**Setting the pressure so that Tc (hcp) has the required mean nearest-neighbour distance**

Task: determine the pressure for which the mean nearest-neighbour distance of Tc (hcp) equals 2.65 Å to within 0.01 Å, using PBE calculations in Quantum ESPRESSO. The available settings are 0, 5, 10 and 20 GPa. Runs cannot be performed anywhere else.

Starting at 0 GPa, the calculation gives 2.71 Å. The current result is too high. Given that pressure usually brings the atoms closer together, 10 GPa is the sensible next choice, and it yields 2.68 Å. A linear estimate from the last two runs puts the target near 20.0 GPa. We take the closest setting, 20 GPa, and obtain 2.66 Å. This is within the tolerance of the target, so the search ends here.